### Crystals that contain antimony: a search on volume per atom

Question: which of 13 crystals that contain antimony has a volume per atom of 26.65 Å³, within 0.80 Å³? We calculate the volume per atom one candidate at a time, using MACE-MPA-0 in MACE 0.3.16.

We list the mean atomic mass of each candidate, which is already known.

```
candidate,structure,mean atomic mass (u)
LiAg2Sb,Heusler,86.11
In4SbAs2P,Pm,95.23
Sn2SbBr,R-3m,109.77
KSb2,cubic Laves,94.21
Cd4B3SbO10,Cm,42.43
Li2Co3SbO8,R-3m,31.46
Al3Ga3Bi2SbAs3,Cm,87.88
Ba3CaSb2O,P4/mmm,101.66
Sb2Te3,Immm,125.26
Ni3Cu3Sb2,P-4m2,76.28
Cu3SbTe4,Fmm2,102.85
CaTiCd4Sb4,P2/m,102.46
GaInSbN,P3m1,80.08
```

In earlier results for crystals that contain antimony, candidates whose mean atomic mass is higher mostly have a volume per atom that is larger. We rely on this when choosing.

First up is KSb2, with a volume per atom of 32.31 Å³. Above target. The next choice is Ni3Cu3Sb2, with a lower mean atomic mass of 76.28 u. Its result is 13.73 Å³. From a linear estimate, the target sits at a mean atomic mass of about 88.75 u. Al3Ga3Bi2SbAs3 (87.88 u) is the closest candidate left. We get 27.32 Å³. This crystal matches the target within the tolerance. The search is done.